Screening crystals with the spinel structure for a chosen value of transverse speed of sound

Using MACE-MPA-0 in MACE 0.3.16, we calculate the transverse speed of sound of 9 crystals with the spinel structure one at a time until one reaches 3.25 km/s, within 0.08 km/s. For reference, the table lists the volume per atom of each candidate, taken from earlier calculations.

| candidate | volume per atom (Å³) |
|---|---|
| Ni2CuTe4 | 22.9 |
| MgGa2O4 | 10.8 |
| In2CuO4 | 13.2 |
| Ge2SiN4 | 9.6 |
| Lu2HgS4 | 25.0 |
| Lu2ZnS4 | 22.7 |
| Sc2CdO4 | 13.3 |
| MgCo2O4 | 10.0 |
| Lu2CdS4 | 24.7 |

Since earlier results for crystals with the spinel structure show that a larger volume per atom mostly comes with a lower transverse speed of sound, we choose the next candidate with this in mind.

The search starts with MgGa2O4, for which the result is 3.81 km/s.

That is too high, so the next candidate should have a larger volume per atom: Sc2CdO4, with 13.3 Å³, which gives 3.26 km/s.

This crystal satisfies the target of 3.25 km/s, which ends the search.